**A target work function among films with (100) faces**

The question is which of 16 films with (100) faces reaches a work function of 3.440 eV, to within 0.050 eV. Each candidate is calculated in turn using PBE in VASP.

Earlier calculations give the following values of mean nearest-neighbour distance for the candidates.

\begin{tabular}{lrrr}
\hline
candidate & crystal structure & film & mean nearest-neighbour distance (Å) \\
\hline
TiAgPd2(100) & Pmmn & 9.2 Å & 2.64 \\
Zr2Au(100) & I4/mmm & 8.3 Å & 2.94 \\
NbWMo(100) & Fmm2 & 6.4 Å & 2.60 \\
Ti2Si3Ge(100) & C2 & 8.5 Å & 2.56 \\
Ag(100) & C2/m & 10.3 Å & 2.87 \\
Mo3B2(100) & P4/mbm & 12.1 Å & 2.14 \\
IrO2(100) & rutile & 11.4 Å & 1.98 \\
SrCu2O3(100) & Cmmm & 6.0 Å & 2.03 \\
NbW2(100) & I4/mmm & 6.4 Å & 2.64 \\
Al2CoNi(100) & I4/mmm & 6.1 Å & 2.45 \\
TiTaSi2(100) & – & 7 Å, Ti at the surface & 2.59 \\
Ni3Cu(100) & I4/mmm & 3.5 Å & 2.41 \\
SrNi2As2(100) & I4/mmm & 8.3 Å & 2.48 \\
Ni3Pd(100) & Pmmn & 4.2 Å & 2.47 \\
TiTaS2(100) & Imm2 & 9.8 Å & 2.47 \\
FeNi3(100) & I4/mmm & 5.3 Å & 2.46 \\
\hline
\end{tabular}

The choice was guided by earlier results for films with (100) faces, among which those with a larger mean nearest-neighbour distance mostly have a smaller work function.

Starting with NbWMo(100), the calculated work function is 3.902 eV. Because this is too high, we move to a larger mean nearest-neighbour distance and calculate Ag(100), whose mean nearest-neighbour distance is 2.87 Å. This gives 4.211 eV. Contrary to the rule of thumb, the result for Ag(100) is further from the target. This means the mean nearest-neighbour distance is not all that counts, and another candidate is needed. Since the value is too high, the next candidate is Zr2Au(100), with a larger mean nearest-neighbour distance of 2.94 Å. Its result is 3.447 eV. This is within the tolerance, and the search ended after three runs with this crystal.